### Mean nearest-neighbour distance of Zn3CdSeS3 (R3m) versus biaxial strain in the (0001) plane: search for a target value

Target: a mean nearest-neighbour distance of 2.409 Å for Zn3CdSeS3 (R3m), within 0.001 Å. The biaxial strain in the (0001) plane is varied, and each run is calculated with Stillinger-Weber in LAMMPS. Results can be obtained for 0, +1, +2 and +3 %, but not for intermediate or other settings.

Starting at 0 %, the result is 2.396 Å.
As the value is too low and stretching a crystal usually moves its atoms apart, the next run uses +2 %. The result is 2.412 Å.
The target lies between the results at 0 % and +2 %, so +1 % is tried next. It gives 2.409 Å.
This is within tolerance of the target, 2.409 Å, and the search ends after three runs.

Summary of all runs in order of execution:

```
strain (%)	mean nearest-neighbour distance (Å)
0	2.396
2	2.412
1	2.409
```